This memo tracks a search over 14 films with (11-20) faces. Target surface energy: 1.79 J/m², within 0.07 J/m². Runs use PET-MAD-S 1.6 in UPET, one crystal at a time.

Mean nearest-neighbour distance for each candidate, known from earlier calculations:

```
candidate           crystal structure    film  mean nearest-neighbour distance (Å)
CoPdO2(11-20)                    R-3m   8.6 Å                                1.886
MgPbTeSe(11-20)                   R3m   4.3 Å                                2.686
SrZn2N2(11-20)                  P-3m1   3.6 Å                                2.033
SnGeSiC(11-20)                    R3m   9.4 Å                                2.053
Al2GaAs2P(11-20)                 P3m1   5.9 Å                                2.386
PtTeSe(11-20)                    P3m1   5.9 Å                                2.518
Zn4TeSe2S(11-20)                 P3m1  10.2 Å                                2.394
MgZn3CdSe5(11-20)                 R3m   6.1 Å                                2.436
ZnHg4S5(11-20)                    R3m   8.3 Å                                2.428
Ti2Ga(11-20)                 P6_3/mmc   9.0 Å                                2.651
ZnCdAsI(11-20)                    R3m   6.6 Å                                2.486
ZrMoN2(11-20)                   P-6m2   6.0 Å                                2.090
NbGaC2(11-20)                   P-3m1   3.5 Å                                1.999
Ga3InSb2As2(11-20)               P3m1   8.6 Å                                2.522
```

For films with (11-20) faces, earlier results show a trend: those with a larger mean nearest-neighbour distance mostly have a lower surface energy. The search uses this.

1. First candidate: Zn4TeSe2S(11-20). Its surface energy is 0.31 J/m².
2. The result is below target. We move to a smaller mean nearest-neighbour distance and pick CoPdO2(11-20) (1.886 Å). Result: 1.96 J/m².
3. A straight line through the last two results puts the target at a mean nearest-neighbour distance of about 1.938 Å. Of those left, NbGaC2(11-20) comes nearest (1.999 Å). It gives 1.80 J/m².

This is the crystal in question, and the search is done.